# Which of the crystals that contain indium has the wanted effective electron mass

Which of 15 crystals that contain indium has an effective electron mass of 0.54 mₑ, within 0.02 mₑ? The effective electron mass is calculated for one candidate at a time, with r2SCAN+rVV10 in VASP. Before these calculations, the structures had been relaxed with r2SCAN.

We start from known values of the band gap. Earlier calculations give them for all candidates, as listed below.

```json
[
  {"candidate": "In6SbAsP4", "structure": "C222", "band gap (eV)": 0.4},
  {"candidate": "ZnIn4CdSe8", "structure": "C2", "band gap (eV)": 1.4},
  {"candidate": "InAgS2", "structure": "I-42d", "band gap (eV)": 0.8},
  {"candidate": "ZnIn2S4", "structure": "I-4", "band gap (eV)": 2.1},
  {"candidate": "AlInO3", "structure": "R3c", "band gap (eV)": 3.1},
  {"candidate": "YSc6InN8", "structure": "C2/m", "band gap (eV)": 0.8},
  {"candidate": "CaInBr3", "structure": "Pnma", "band gap (eV)": 2.8},
  {"candidate": "ScInN2", "structure": "P3m1", "band gap (eV)": 1.1},
  {"candidate": "Ga3In2P5", "structure": "R3m", "band gap (eV)": 1.2},
  {"candidate": "InPO4", "structure": "P3_121", "band gap (eV)": 3.8},
  {"candidate": "ScAl2In2N5", "structure": "I-4m2", "band gap (eV)": 1.5},
  {"candidate": "TaNbIn2O8", "structure": "P2", "band gap (eV)": 3.9},
  {"candidate": "NaInSe2", "structure": "I-42d", "band gap (eV)": 1.9},
  {"candidate": "YScIn2N4", "structure": "I-4m2", "band gap (eV)": 1.6},
  {"candidate": "MgInBr3", "structure": "Pnma", "band gap (eV)": 2.2}
]
```

We choose candidates using a trend in earlier results for crystals that contain indium. In these, the effective electron mass is mostly larger when the band gap is larger.

We start with ZnIn4CdSe8, which gives 0.14 mₑ. This is too low, so the next candidate has a larger band gap: CaInBr3, with 2.8 eV. It gives 0.64 mₑ. A straight line through the last two results puts the target at a band gap of about 2.5 eV. Of the candidates left, MgInBr3 comes nearest, with 2.2 eV. It gives 0.54 mₑ. The result is close enough to the target of 0.54 mₑ. This crystal is the answer, found after three runs.